The goal is to find which of 9 crystals of space group P-4m2 has a bulk modulus of 68.30 GPa, within 3.00 GPa. The bulk modulus is calculated with AM05 in VASP 6.6.1, one candidate at a time.

The table below lists the mean nearest-neighbour distance of each candidate. These values come from earlier calculations.

| candidate | mean nearest-neighbour distance (Å) |
|---|---|
| Zn2SO | 2.097 |
| Hg2SeS | 2.594 |
| GaInAs2 | 2.518 |
| InAlN2 | 1.976 |
| HgCdTe2 | 2.828 |
| B2SbAs | 2.140 |
| Zn2SeS | 2.366 |
| Mg2SeS | 2.495 |
| NaLi2AgSe2 | 2.717 |

We use a trend to guide the search. For crystals of space group P-4m2, earlier results link a larger mean nearest-neighbour distance to a lower bulk modulus in most cases. I started with HgCdTe2. The calculation gives 38.69 GPa. This result is too low. So the next candidate should have a smaller mean nearest-neighbour distance. I chose Hg2SeS, with a mean nearest-neighbour distance of 2.594 Å. It gives 52.06 GPa. Following a linear estimate, the target should lie at a mean nearest-neighbour distance of about 2.310 Å. No remaining crystal is closer to this than Zn2SeS, at 2.366 Å. Its result is 68.34 GPa. The result lies within the tolerance. This crystal is the answer, found after three runs.